The question is at which share of Se replaced by S the density of CdSe (zinc blende) reaches 4.55 g/cm³, within 0.04 g/cm³. We answer it with PBE calculations in SIESTA. No settings other than 0, 25, 50, 75 and 100 % can be used for a run.

We begin with 0 %, which yields 5.31 g/cm³.

Because the opening run was made at an extreme setting and already gave a value that is too high, the search can only move in one direction. We continue with 50 %, which yields 4.97 g/cm³.

The last change helped but did not go far enough. Going on to 75 % gives 4.78 g/cm³.

Right direction, not far enough. A run at 100 % gives 4.57 g/cm³.

The result is within the tolerance, which completes the search. In total we made four runs.